This entry searches 14 crystals that contain sulfur for an elastic constant C33 of 29.6 GPa, allowing a deviation of 3.0 GPa. Each candidate is calculated separately with PET-MAD-S 1.6 in UPET.

Earlier calculations provide the volume per atom for every candidate. These values are given in the following table.

\begin{tabular}{lr}
\hline
candidate & volume per atom (Å³) \\
\hline
Ti3S4 (P6\_3/m) & 18.8 \\
Li2HfWS6 (R3) & 19.3 \\
CdZnS2 (P-4m2) & 22.3 \\
ScBS3 (R-3c) & 19.3 \\
Ta3VS10 (P-4) & 23.0 \\
SrHfS3 (P3m1) & 23.5 \\
LaSc2S4I (P4/mmm) & 31.0 \\
Li6WSnS8 (P-42m) & 27.3 \\
NaAlSeS (R3m) & 25.6 \\
Hf3PtS8 (R-3m) & 22.3 \\
As3Se2S (P-3m1) & 20.5 \\
Mg6TeSe2S3 (P3m1) & 25.5 \\
In2CuAsS2 (I-4m2) & 23.5 \\
CdHgS2 (P3m1) & 25.8 \\
\hline
\end{tabular}

The selection is guided by a trend found earlier for crystals that contain sulfur: those with a larger volume per atom tend to have a lower elastic constant C33.

The first calculation concerns ScBS3, and the result is 94.0 GPa.

Being too high, this result points to a crystal with a larger volume per atom. The choice falls on Li6WSnS8 (27.3 Å³), which yields 27.2 GPa.

This crystal is the one sought, and the search concludes after two runs.